Finding the strain along [010] under uniaxial stress that gives Ni3PtSi4 (Cmc2_1) a target volume per atom

Using PBE in VASP, we looked for the strain along [010] under uniaxial stress at which the volume per atom of Ni3PtSi4 (Cmc2_1) equals 13.120 Å³ to within 0.008 Å³. Only the settings -1.6, -0.8, 0, +0.8 and +1.6 % are available for runs, so the search is limited to these.

At -0.8 %, the first calculation yields 13.021 Å³.

Our current value is too low. Physics points the way here: stretching a crystal usually gives it more volume. Following that, we moved to +0.8 % and obtained 13.098 Å³.

The linear estimate from the last two runs is about +1.26 %. The closest setting we can use is +1.6 %, which yields 13.138 Å³.

The search ends without a setting that meets the tolerance. The target of 13.120 Å³ lies between the results for the neighbouring settings +0.8 % and +1.6 %, but neither comes close enough. The nearer of the two is +1.6 %, with 13.138 Å³, and a straight line between the two results reaches the target at about +1.24 %.

The runs discussed so far are summarised below, from first to last.

```
strain (%),volume per atom (Å³)
-0.8,13.021
0.8,13.098
1.6,13.138
```